### Finding the strain along [0001] under uniaxial stress that sets the Fermi velocity of Si2GeC (P3m1)

At which strain along [0001] under uniaxial stress does the Fermi velocity of Si2GeC (P3m1) reach 5.002 ×10⁵ m/s, within 0.020 ×10⁵ m/s? Calculations with LDA in CP2K 2026.2 answer this. Only the values -3.6, -2.4, -1.2 and 0 % can be sampled in the calculations.

We start at 0 %. The result is 5.408 ×10⁵ m/s.

Run one used the outermost setting, and the value came out too high. The remaining settings are all on one side. The search moved to −2.4 %. This run gave 5.095 ×10⁵ m/s.

From a straight line through the last two points, the target lies at about −3.1 %. The run at −3.6 % gives 5.014 ×10⁵ m/s.

This result lies close enough to the target of 5.002 ×10⁵ m/s. The search stops after three runs.